### Pressure needed for a chosen maximum atomic spin moment in La2MoN2O2 (P-6m2)

At which pressure does the maximum atomic spin moment of La2MoN2O2 (P-6m2) reach 0.59 μB, within 0.01 μB? Calculations with PBE in the unnamed code are used to find out. The available settings are limited to 0, 2.5, 5 and 10 GPa.

Run one is at 0 GPa and comes out at 0.62 μB. Run one used an extreme setting, and its value was too high. That leaves settings on one side only, and 2.5 GPa comes next, giving 0.59 μB. That falls within tolerance, which finishes the search in two runs.